## Search among crystals of space group Pmm2 that contain phosphorus for a given density

Among 11 crystals of space group Pmm2 that contain phosphorus, the search is for one with a density of 3.86 g/cm³ within 0.08 g/cm³, using r2SCAN calculations in the unnamed plane-wave code, one candidate at a time.

For every candidate, the known mean atomic mass is given in the following table.

| candidate | mean atomic mass (u) |
|---|---|
| TaNb3P4 | 72.95 |
| AlAsPN | 36.72 |
| Al2GaInP4 | 45.30 |
| AlGaAsP | 50.65 |
| Al3In3Sb2AsP3 | 69.73 |
| AlGa3SbP3 | 56.35 |
| Al2In4AsP5 | 61.92 |
| Ga4SbAs2P | 72.68 |
| Al3InAsP3 | 45.45 |
| GaInAsP | 72.61 |
| In3Sb2P | 103.16 |

Earlier results for crystals of space group Pmm2 that contain phosphorus show that those with a higher mean atomic mass mostly have a higher density, and this guides the choice.

1. First in line is TaNb3P4, whose density is 7.59 g/cm³.
2. Since the result is above the target, the next candidate has a lower mean atomic mass. The choice is AlAsPN (36.72 u), which gives 3.90 g/cm³.

With this result, the crystal sought has been found.